Target band gap within a set of crystals of space group C2/m

Using GPAW 26.7.0 with LDA, the band gap is calculated for candidates from 11 crystals of space group C2/m, one at a time, until one reaches 2.04 eV within 0.10 eV.

Earlier calculations give the following values of formation energy for the candidates.

| candidate | formation energy (eV/atom) |
|---|---|
| Ta3WC4 | -0.490 |
| Li5CuCl6 | -1.752 |
| InNiPt2 | -0.212 |
| Li5AgCl6 | -1.761 |
| TaNbV2Se8 | -0.665 |
| Hf2Ta3 | 0.094 |
| Hf3NbSe8 | -1.059 |
| ScInN2 | -1.124 |
| Co3Pd2PtO6 | -1.125 |
| CdSnO3 | -1.639 |
| Li5AuCl6 | -1.664 |

For crystals of space group C2/m, previous results indicate that the band gap is mostly smaller where the formation energy is higher, and the search makes use of this.

InNiPt2 is taken first, and its band gap is 0.00 eV. The result lies below the target. The next choice, CdSnO3, has a lower formation energy of -1.639 eV/atom and gives 0.52 eV. With the value below the target, a candidate with a lower formation energy is needed, and Li5AgCl6 (-1.761 eV/atom) gives 3.52 eV. The result lies above the target. The next choice, Li5AuCl6, has a higher formation energy of -1.664 eV/atom and gives 2.97 eV. On the basis of the search rule and the values obtained, the required formation energy lies between -1.664 eV/atom and -1.639 eV/atom. None of the candidates not yet calculated has a formation energy in this interval, and the search therefore stops here. The nearest value obtained was 2.97 eV, for Li5AuCl6.